Here the question is which of 14 crystals of space group P4/mmm reaches a volume per atom of 15.897 Å³, give or take 0.600 Å³. The volume per atom is computed for one candidate at a time, with PW91 in GPAW.

We already have the mean atomic mass for each crystal, as follows.

```json
[
  {"candidate": "PbSnS2", "mean atomic mass (u)": 97.51},
  {"candidate": "LiBi", "mean atomic mass (u)": 107.96},
  {"candidate": "CuIr", "mean atomic mass (u)": 127.88},
  {"candidate": "ScAlN2", "mean atomic mass (u)": 24.99},
  {"candidate": "YScN2", "mean atomic mass (u)": 40.47},
  {"candidate": "Pb2TeSe", "mean atomic mass (u)": 155.24},
  {"candidate": "YScP2", "mean atomic mass (u)": 48.95},
  {"candidate": "CaF2", "mean atomic mass (u)": 26.02},
  {"candidate": "YAlN2", "mean atomic mass (u)": 35.98},
  {"candidate": "NiCu", "mean atomic mass (u)": 61.12},
  {"candidate": "ScInN2", "mean atomic mass (u)": 46.95},
  {"candidate": "TiRh", "mean atomic mass (u)": 75.39},
  {"candidate": "ZrTaB2", "mean atomic mass (u)": 73.45},
  {"candidate": "YScAs2", "mean atomic mass (u)": 70.93}
]
```

Among crystals of space group P4/mmm, a higher mean atomic mass has mostly gone with a larger volume per atom in earlier results. This guides which candidate to try next. We start with ZrTaB2, which gives 13.233 Å³. The result is too low. Going to a higher mean atomic mass leads us to PbSnS2 (mean atomic mass 97.51 u), with a result of 25.936 Å³. We next take TiRh, whose mean atomic mass of 75.39 u is closest to the linear estimate of 78.50 u from the last two results. It gives 15.018 Å³. The outcome of this search is negative. Based on the results in hand and on the rule that steered the choice of candidates, we expected the right crystal to have a mean atomic mass somewhere between 75.39 u and 97.51 u. The remaining candidates all lie outside that range, so no further run was set up. Of the crystals computed, TiRh gave the nearest value, 15.018 Å³.